The question is which of 10 crystals that contain aluminium has a longitudinal speed of sound of 6.156 km/s, within 0.090 km/s. I calculated candidates one at a time using PET-OMAD-S in UPET. From earlier calculations I have the mean nearest-neighbour distance for every candidate:

| candidate | structure | mean nearest-neighbour distance (Å) |
|---|---|---|
| Y3Mg2Al | P-3m1 | 3.168 |
| AlGaIn4P6 | P3m1 | 2.462 |
| Al2NiCu | P4/mmm | 2.499 |
| Al2GaAs3 | P3m1 | 2.456 |
| Al4In4Sb7As | Fmm2 | 2.656 |
| TiAlCu2 | Heusler | 2.579 |
| Ti2AlRu | P4/mmm | 2.665 |
| AlIn2Sb3 | I-4m2 | 2.747 |
| Li4Al3GaC4 | P-43m | 2.115 |
| AlGa3Sb3P | Pm | 2.509 |

For crystals that contain aluminium, earlier results point to a pattern: a larger mean nearest-neighbour distance usually comes with a lower longitudinal speed of sound. That is what I went by here.

1. For AlGa3Sb3P, the first one I calculated, the longitudinal speed of sound is 4.308 km/s.
2. Too low. I moved to Li4Al3GaC4, whose mean nearest-neighbour distance is smaller at 2.115 Å, and got 9.674 km/s.
3. A straight line through the last two results puts the target at a mean nearest-neighbour distance of about 2.373 Å. The nearest candidate left is Al2GaAs3 (2.456 Å), and it gives 5.213 km/s.

After three runs, the search ends without a match. Going by the results so far and the rule I used to pick candidates, the crystal I am after should have a mean nearest-neighbour distance between 2.115 Å and 2.456 Å, but none of the untried candidates falls in that range. The closest I got was Al2GaAs3, at 5.213 km/s.